# Choosing the pressure that gives La2WMoN6 (Pmm2) a target volume per atom

Using SevenNet and SevenNet-0, we search for the pressure at which La2WMoN6 (Pmm2) reaches a volume per atom of 12.75 Å³ within 0.09 Å³. Calculations are available only at the following settings: 0, 2.5, 5 and 10 GPa.

The first run, at 2.5 GPa, gives 13.50 Å³. Recall that pressure lowers the volume per atom. The value so far being too high, the next run takes 10 GPa, and the result is 12.70 Å³. That value lies close enough to the target of 12.75 Å³, and the search stops after two runs. Between the runs, an interpolation puts exactly 12.75 Å³ at roughly 9.53 GPa.